This search looks among 11 crystals that contain rubidium for one with a Young's modulus of 26.74 GPa, within 6.00 GPa. Candidates are calculated one by one with MACE-MPA-0 in MACE 0.3.16. The formation energy of every candidate is known from earlier calculations. We list them below.

```
candidate   structure  formation energy (eV/atom)
Rb3KSeS4          R3m                       −0.67
RbPb2AsBr2      P-6m2                       −0.89
RbMg4As2P      P4/mmm                       −0.62
RbYMg4As4        P2/m                       −0.75
Rb4AuRhC4       P-3m1                        0.01
RbLiTa2O6         R3m                       −2.74
Rb8SiGeO8          P1                       −1.89
Rb3K3Ag2O2       Pmmm                       −0.60
RbLiBi2O6          R3                       −1.21
RbHf2InO6      P4/mmm                       −2.72
RbYHf2O6       P4/mmm                       −3.30
```

Earlier results for crystals that contain rubidium show a trend. Those with a higher formation energy mostly have a lower Young's modulus. We use this to guide the choice.

The first candidate is RbLiTa2O6. Its Young's modulus comes out at 70.72 GPa. Too high. A crystal with a higher formation energy is next. RbHf2InO6 has −2.72 eV/atom and gives 174.06 GPa. The result for RbHf2InO6 moved away from the target, against the rule of thumb. So the formation energy is not all that counts. The search goes on. Since the value is too high, we move to a higher formation energy. The candidate is Rb3K3Ag2O2 (−0.60 eV/atom), which gives 24.49 GPa. The result is close enough to the target of 26.74 GPa. This crystal is the answer, found after three runs.